In this section I look among 13 films that contain sulfur for one whose electron affinity is 3.45 eV, to within 0.08 eV. Each candidate was calculated in turn with PBEsol, using SIESTA. Earlier calculations provide the band gap of every candidate, and I collect them here.

| candidate | crystal structure | film | band gap (eV) |
|---|---|---|---|
| Mg4TeS3(11-20) | P3m1 | 8.3 Å | 2.7 |
| BaFe2S2O(100) | Pmmn | 3.8 Å | 0.1 |
| MgCd2S3(11-20) | P3m1 | 4.1 Å | 2.8 |
| BaZrS3(100) | Pnma | 14.2 Å | 1.1 |
| CaSO4(110) | F-43m | 6.0 Å | 5.4 |
| MgCdS2(11-20) | P3m1 | 8.2 Å | 2.6 |
| Ca2ZrSnS6(010) | P2_1/c | 14.0 Å | 0.9 |
| Si2SO3(100) | – | 8 Å, S at the surface | 0.5 |
| Zn2SeS(11-20) | R3m | 3.9 Å | 3.1 |
| CdBiS2Cl(001) | Pnma | 12.5 Å | 1.0 |
| GaAgSeS(010) | Cc | 8.2 Å | 1.6 |
| Pb6SeS5(10-10) | P-3m1 | 3.6 Å | 0.8 |
| SiSnSO3(010) | – | 9 Å, S at the surface | 1.0 |

In earlier results for films that contain sulfur, the band gap and the electron affinity have mostly moved in opposite directions, a larger band gap going with a smaller electron affinity. I follow this trend in picking the next candidate.

A first calculation, for Ca2ZrSnS6(010), gives 5.17 eV. The result is above the target. Moving to a larger band gap, I took Zn2SeS(11-20), at 3.1 eV, which gives 2.88 eV. The straight line through the previous two points meets the target at a band gap near 2.6 eV. I chose MgCdS2(11-20), at 2.6 eV, as the nearest remaining candidate and found 3.70 eV. A straight line through the last two results puts the target at a band gap of about 2.8 eV. Of the remaining candidates, MgCd2S3(11-20) comes nearest, at 2.8 eV, and it gives 3.49 eV. With this, I have found the crystal sought. The search took four runs.